Defect formation energy of chlorine vacancies: locating a target value

Problem: which of 16 chlorine vacancies has a defect formation energy of 4.700 eV, within 0.100 eV? The defect formation energy is calculated with PBEsol in the unnamed plane-wave code, one candidate at a time. For each candidate, the maximum shift of a host atom is already available from previous calculations:

| candidate | crystal structure | defect | max. shift of a host atom (Å) |
|---|---|---|---|
| Cs2PtCl3F3 | Fmm2 | Cl vacancy (site 2 of 2), cell of 35 atoms | 0.18 |
| K2PtCl4 | P4/mmm | Cl vacancy, cell of 27 atoms | 0.15 |
| Na6BrCl5 | C2/m | Cl vacancy (site 1 of 3), cell of 35 atoms | 0.03 |
| PbClF | Pmmn | Cl vacancy, −2% biaxial strain in the (100) plane, cell of 23 atoms | 0.05 |
| InCl | Cmcm | Cl vacancy, cell of 23 atoms | 0.50 |
| KCl | Immm | Cl vacancy, −1% biaxial strain in the (110) plane, cell of 31 atoms | 0.03 |
| LiCl | Immm | Cl vacancy, +1.5% biaxial strain in the (110) plane, cell of 53 atoms | 0.02 |
| K2BrCl | P4/mmm | Cl vacancy, cell of 31 atoms | 0.08 |
| Cd2PCl | R3m | Cl vacancy, cell of 27 atoms | 0.84 |
| KClO3 | P2_1/m | Cl vacancy, cell of 39 atoms | 1.34 |
| LaCl3 | P6_3/m | Cl vacancy, cell of 23 atoms | 0.15 |
| ScCu2N2Cl | P-6m2 | Cl vacancy, cell of 23 atoms | 0.19 |
| La5Pb3Cl | P6_3/mcm | Cl vacancy, cell of 35 atoms | 0.07 |
| ThCs2Cl6 | P-3m1 | Cl vacancy, cell of 26 atoms | 0.26 |
| ThCl4 | I4_1/amd | Cl vacancy, cell of 29 atoms | 1.54 |
| Na6MnCl8 | Fm-3m | Cl vacancy (5-fold site), cell of 29 atoms | 0.13 |

Among chlorine vacancies, a larger maximum shift of a host atom has mostly gone with a lower defect formation energy in earlier results. The search uses this as a guide.

The first candidate is the Cl vacancy in ThCs2Cl6. Its defect formation energy comes out at 4.354 eV. The value is below the target. The next candidate, the Cl vacancy in K2PtCl4, has a smaller maximum shift of a host atom of 0.15 Å and yields 3.020 eV. The result for the Cl vacancy in K2PtCl4 moved away from the target, against the rule of thumb. The maximum shift of a host atom is therefore not all that counts. The search continues. To raise the result, the Cl vacancy in Na6BrCl5 is taken next, with a smaller maximum shift of a host atom of 0.03 Å. It gives 4.455 eV. Too low, so a smaller maximum shift of a host atom is chosen: the Cl vacancy in LiCl, at 0.02 Å. Result: 4.636 eV. The tolerance is met, and the search ends with this crystal.